For Yb (bcc), the aim is a pressure of 0.7 GPa, within 0.1 GPa, and the volume per atom needed for it is sought through calculations with BLYP in the unnamed plane-wave code. Runs could be performed at 34.901, 36.355, 37.809, 39.264 and 40.717 Å³ and at no other settings.

The first run, at 36.355 Å³, gives 0.0 GPa.

Here the value was too low, and a smaller volume means a higher pressure. The next setting chosen on that basis was 34.901 Å³, giving 0.7 GPa. That result is within the tolerance, and no further runs were needed.